### ZrB2 (P6/mmm): finding the uniaxial strain along x that gives the wanted pressure

At which uniaxial strain along x does the pressure of ZrB2 (P6/mmm) reach -1.4 GPa, within 0.5 GPa? I answered this with PBEsol calculations in the unnamed plane-wave code. The only settings available for runs are -3, -2.5, -2, -1.5, -1, -0.5, +0.5, +1, +1.5, +2, +2.5 and +3 %.

Starting at -2 %, I get 5.5 GPa. The result so far is too high. Since stretching a crystal lowers the pressure in it, I moved to +0.5 %, which gives -1.3 GPa. This lies within the tolerance, which ends the search after two runs.